Which of 11 crystals of the WC type has a Young's modulus of 468.0 GPa, within 20.0 GPa? The Young's modulus is calculated with MACE-MPA-0 in MACE, one candidate at a time. Listed below is the formation energy for each candidate, taken from earlier calculations.

```
candidate  formation energy (eV/atom)
NbC                             -0.20
CrC                              0.05
MoC                             -0.08
ErLu                             0.00
NbN                             -1.09
TaN                             -1.10
MgAl                             0.04
TaC                             -0.27
CuRh                             0.07
CoAg                             0.45
WC                              -0.12
```

The choice is guided by earlier results for crystals of the WC type: where the formation energy is higher, the Young's modulus is mostly lower.

1. A first calculation, for MoC, returns 387.4 GPa.
2. Since the result falls short of the target, TaC follows, with a lower formation energy of -0.27 eV/atom, and yields 242.5 GPa.
3. Against expectation, TaC lands further from the target. Clearly formation energy alone does not decide, and the search continues. With the value too low, NbN is tried next for its lower formation energy of -1.09 eV/atom. Result: 465.0 GPa.

That matches the target of 468.0 GPa, so this is the crystal the search was looking for. Total: three runs.